Determination of the shear strain between [001] and [010] that yields a target minimum direct gap in YScInN3 (Cm)

For YScInN3 (Cm), the shear strain between [001] and [010] is sought that yields a minimum direct gap of 1.680 eV, with a tolerance of 0.004 eV. Answers are obtained from r2SCAN calculations carried out with VASP. The available runs are restricted to settings of 0, +1.5, +3 and +4.5 %.

An initial calculation at +1.5 % yields 1.709 eV.

The value lies above the target. To establish the direction of change, a second run at 0 % is made, giving 1.732 eV.

From a linear estimate through the last two points, the target is expected near +3.4 %. We therefore run at +3 %, the closest available setting, and obtain 1.678 eV.

The value thus meets the target of 1.680 eV within the stated tolerance, and the search ends here after three runs.